## Search over biaxial strain in the (110) plane for a chosen strain normal to the plane in NbAs (I4_1md)

Aim: find the biaxial strain in the (110) plane at which NbAs (I4_1md) has a strain normal to the plane of -0.37 %, within 0.08 %. Calculations with r2SCAN in the unnamed plane-wave code. Only the following settings are open for runs: -2, -1, +1 and +2 %.

Run 1, at -1 %, gives 0.40 %. With the value too high, +1 % is taken next, since a crystal that is stretched in a plane usually gets thinner across it. Obtained: -0.40 %. Search complete after two runs: +1 %, with -0.40 %.